A search was undertaken among 11 films that contain gallium for an ionisation energy of 4.62 eV, within 0.07 eV. Candidates are treated individually, with PBEsol in VASP 6.6.1. For each candidate, the band gap has been determined in earlier calculations. These values are as follows.

| candidate | crystal structure | film | band gap (eV) |
|---|---|---|---|
| Ga2InBiSb2(11-20) | P3m1 | 8.9 Å | 0.426 |
| Al3GaIn2As3P3(010) | Cm | 18.2 Å | 1.011 |
| GaIn2As3(010) | Cc | 12.6 Å | 0.670 |
| AlGaPN(11-20) | P3m1 | 8.6 Å | 1.069 |
| GaAgO2(110) | I-42d | 5.4 Å | 0.946 |
| GaAlAs2(11-20) | R3m | 14.0 Å | 0.701 |
| Al3GaB2N6(10-10) | – | 9 Å, B at the surface | 3.215 |
| AlGaInSb3(100) | Imm2 | 11.1 Å | 0.436 |
| Al2GaInN4(100) | I-4 | 4.6 Å | 0.818 |
| Sc3Ga2N5(110) | I4/mmm | 6.6 Å | 0.799 |
| GaAgTe2(110) | I-42d | 4.5 Å | 1.819 |

Within films that contain gallium, earlier results suggest that the ionisation energy is mostly higher where the band gap is larger. The candidates are chosen with this in mind. The first candidate is Al3GaB2N6(10-10), whose ionisation energy comes out as 6.25 eV. The last result is too high, so a crystal with a smaller band gap was taken next: AlGaPN(11-20), with a band gap of 1.069 eV. It gave 4.99 eV. Joining the last two results by a straight line gives a band gap of about 0.439 eV for the target. Among those left, AlGaInSb3(100) (0.436 eV) is nearest, and its result was 4.59 eV. This crystal is therefore the one sought, and the search is concluded after three runs.